We want the volume per atom of La3NbO7 (Cmcm) to come to 15.335 Å³, give or take 0.030 Å³, by changing the biaxial strain in the (001) plane. Each run is a calculation with PET-OMat-S+D3(BJ) in UPET 0.3.1. Only the following settings are available for runs: 0, +1, +2 and +3 %.

The run at 0 % comes first and gives 14.925 Å³. At this stage the value is too low. Physics helps with the next step: stretching a crystal usually gives it more volume. We therefore choose +1 %, which gives 15.133 Å³. Drawing a straight line through the last two results, we expect the target near +2.0 %. We run at +2 %, the closest setting available, and obtain 15.345 Å³. The value falls within the tolerance, so no further runs are needed. In all, the search took three runs.